To find which of 14 crystals of space group Pmm2 that contain molybdenum reaches a density of states near the Fermi level of 0.39 states/eV per atom within 0.01 states/eV per atom, calculations with r2SCAN in VASP 6.6.1 are made candidate by candidate. For each candidate, earlier calculations give the volume per atom shown in the table.

| candidate | volume per atom (Å³) |
|---|---|
| ZrV2MoSi4 | 14.76 |
| TaWMo2N4 | 10.34 |
| HfMoSi2 | 16.04 |
| TiCu6Mo | 12.61 |
| ZrTaMo2Si4 | 15.83 |
| PtIrWMo | 15.03 |
| HfTiMo2N4 | 10.21 |
| TaVMo2P4 | 14.50 |
| WMoSiGe | 15.37 |
| TiMoSi2 | 14.51 |
| Nb3AlAgMo3 | 16.51 |
| Nb3MoN4 | 10.66 |
| AlPt2Mo | 14.97 |
| ZrMoSi2 | 16.47 |

The choice is guided by earlier results for crystals of space group Pmm2 that contain molybdenum: in these, a larger volume per atom mostly comes with a higher density of states near the Fermi level.

Calculated first, Nb3MoN4 gives 0.26 states/eV per atom. That is too low, so a crystal with a larger volume per atom comes next: TiCu6Mo, whose volume per atom is 12.61 Å³. It gives 0.38 states/eV per atom. Since this is within the tolerance of the target value, this crystal is the one that was looked for, found after two runs.